Locating the thickness of a hydrogen-capped film with (110) faces at which SiC (zinc blende) attains a target band gap

We determine the thickness of a hydrogen-capped film with (110) faces at which the band gap of SiC (zinc blende) reaches 3.0 eV within 0.1 eV, using HSE06@PBE calculations in GPAW. Input structures were relaxed with r2SCAN in a separate step. Calculations are available only at the following settings: 6.2, 9.2, 12.3 and 15.4 Å.

Starting at 12.3 Å, the calculation returns 2.8 eV.

The result is below the target. A single run does not indicate the direction, so 15.4 Å is tested next, giving 2.6 eV.

The step went the wrong way. A run on the opposite side, at 9.2 Å, gives 3.0 eV.

This meets the target of 3.0 eV within tolerance, and the search stops.